Finding the pressure at which MgB2Br8 (P-3m1) reaches a target density

In this section I look for the pressure that brings the density of MgB2Br8 (P-3m1) to 4.5 g/cm³, within 0.1 g/cm³, with calculations done in VASP at the PBE+D3(BJ) level. Only the settings 0, 2, 4 and 8 GPa were available for the runs.

The first run, at 0 GPa, gives 3.4 g/cm³. It is known that pressure raises the density. As the current value was too low, this pointed towards 4 GPa, and that run returned 4.5 g/cm³. Finally, 4 GPa gives 4.5 g/cm³, meeting the target of 4.5 g/cm³ after two runs.